At what biaxial strain in the (010) plane does the minimum direct gap of ZnBeTeSe (Pmm2) come to 1.19 eV, within 0.02 eV? To find out, calculations were run with PBEsol in Elk. Structural relaxation was done separately, with r2SCAN, before the properties were calculated. Calculations are available only at the settings -3, -2, -1 and 0 %.

A first calculation at 0 % gives a value of 1.39 eV. First run: extreme setting, value too high. Only the settings on one side remain, so -1 % comes next. Result: 1.30 eV. A straight line through the last two runs reaches the target at about -2.2 %. The nearest available setting is -2 %, which gives 1.18 eV. The result falls within the tolerance, which ends the search after three runs.

The following table summarizes every run in the order in which it was performed.

| strain (%) | minimum direct gap (eV) |
|---|---|
| 0 | 1.39 |
| -1 | 1.30 |
| -2 | 1.18 |